Target: an electron affinity of 4.332 eV, within 0.050 eV. Candidates: 12 films that contain gallium. Each is calculated in turn with LDA in CP2K. Structures were not relaxed in this step. They had been relaxed beforehand with PBE.

The band gap of each candidate is known from earlier calculations. The values are listed below.

```
candidate,crystal structure,film,band gap (eV)
AlGaIn2N4(11-20),P3m1,8.4 Å,0.74
GaCuSe2(110),I-42d,6.0 Å,0.76
Al2Ga3P5(100),I-4m2,7.8 Å,1.24
Al2GaIn2As5(11-20),R3m,8.4 Å,1.12
Al4GaSb2As3(11-20),R3m,6.3 Å,0.20
Al3Ga2As2P3(100),Imm2,4.0 Å,2.01
GaAs(110),zinc blende,18.3 Å,0.49
Al4GaAsP4(010),Cm,3.9 Å,2.08
Ga2SeS2(100),Imm2,3.7 Å,2.31
GaInTeSe(100),C2,8.4 Å,0.88
AlGaS3(001),C2/m,20.6 Å,1.21
GaAlAs2(100),C2,14.2 Å,0.87
```

The choice of candidates relies on earlier results for films that contain gallium. There, the electron affinity mostly falls as the band gap rises. Those with a larger band gap mostly have a smaller electron affinity. The search starts with Al2GaIn2As5(11-20). The calculated electron affinity is 4.083 eV. The value lies below the target. So the next candidate should have a smaller band gap. AlGaIn2N4(11-20) is chosen, at 0.74 eV. Its result is 4.932 eV. The target should lie near a band gap of 1.01 eV, by a straight line through the last two results. GaInTeSe(100) has 0.88 eV, the nearest value left. The calculation gives 4.222 eV. A straight line through the last two results puts the target at a band gap of about 0.86 eV. Among those left, GaAlAs2(100) comes nearest, at 0.87 eV. It gives 4.304 eV. The condition is fulfilled by this crystal. No further candidates are examined.